Matching a wanted volume per atom for Al2SiO5 (P-1) by adjusting the strain along [001] under uniaxial stress

Question: at which strain along [001] under uniaxial stress does the volume per atom of Al2SiO5 (P-1) reach 9.04 Å³, within 0.01 Å³? We answer it with calculations using rigid-ion Morse in LAMMPS. The available settings are -3, -1.5, 0, +1.5 and +3 %. There are no runs at any other setting.

We start at 0 %. That gives 9.09 Å³. The value so far is too high. Since stretching a crystal usually gives it more volume, the next setting to try is -3 %, on the side that this points to. It gives 8.99 Å³.

A linear estimate from the last two runs gives about -1.5 %. The closest available setting is -1.5 %, and it gives 9.04 Å³. That is close enough to 9.04 Å³, within the tolerance, so the search ends after three runs.